Identification of a crystal with a prescribed band gap among crystals with the cubic perovskite structure

The task is to identify which of 11 crystals with the cubic perovskite structure has a band gap of 1.302 eV within 0.300 eV. Candidates are calculated one after another with PW91, using PySCF 2.15.1. The structures used here were obtained from a previous relaxation with PBE. The mean atomic mass of each candidate is already known and is listed in the following table.

```
candidate  mean atomic mass (u)
HfPbO3                     86.7
SrHfO3                     62.8
MgAgF3                     37.8
VPbO3                      61.2
NbPbO3                     69.6
CsMgF3                     42.8
HfGeO3                     59.8
KMgF3                      24.1
TlPbI3                    158.5
PbTiO3                     60.6
RbMgF3                     33.4
```

Among crystals with the cubic perovskite structure, earlier results indicate that the band gap is mostly smaller where the mean atomic mass is higher. This trend was used in selecting candidates. For CsMgF3, the first candidate, the band gap is calculated to be 6.650 eV. This result is too high, so a crystal with a higher mean atomic mass is taken next: TlPbI3, with a mean atomic mass of 158.5 u. It gives 1.292 eV. This crystal is thus the one sought, and no further candidates were calculated. In total, two runs were made.